The biaxial strain in the (100) plane required for BeO (P4_2/mnm) to have a mean nearest-neighbour distance of 1.641 Å, within a tolerance of 0.002 Å, is found through a series of PET-MAD-S 1.6+D3(BJ) calculations in UPET. Calculations are available only at the settings 0, +1, +2 and +3 %.

At 0 %, the initial run gives 1.610 Å.

Physical reasoning fixes the next step. The present value is too low, and stretching a crystal usually moves its atoms apart, so the search continues with +1 %, giving 1.620 Å.

By a linear estimate through the last two points, the target lies at about +3.1 %. The next run therefore uses +3 % and gives 1.641 Å.

This value lies within the tolerance of the target, so the search stops here.